Calculations with r2SCAN in the unnamed code are used to find the biaxial strain in the (001) plane that brings the basal-plane Drude plasma energy of Ag (fcc) to 9.320 eV, within 0.005 eV. Calculations are available only at the following settings: -1.5, -0.75, +0.75 and +1.5 %.

Starting at -1.5 %, the value comes out as 9.394 eV. Because the first setting lay at the limit of the range and the value came out too high, only one side is left to search. The run at +0.75 % gives 9.318 eV.

This is within the tolerance, which ends the search after two runs. Between the runs, an interpolated value of exactly 9.320 eV lies at about +0.691 %.